Which thickness of a film with (11-20) faces gives NbWCN (P3m1) the wanted work function

I looked for the thickness of a film with (11-20) faces that brings the work function of NbWCN (P3m1) to 3.623 eV, within 0.010 eV, using BLYP in SIESTA 5.4.2 and trying one setting after another. Before these calculations, the structures were relaxed with PBE. I should add that I can only run the calculations at 4.4, 5.9, 7.4 and 8.8 Å and at nothing in between.

To begin with I tried 4.4 Å, which gave 3.461 eV.

With the first run at the very end of the range and its value too low, there was just one direction left to go. 5.9 Å came next and gave 3.629 eV.

Since this lies within the tolerance, the search was complete after two runs.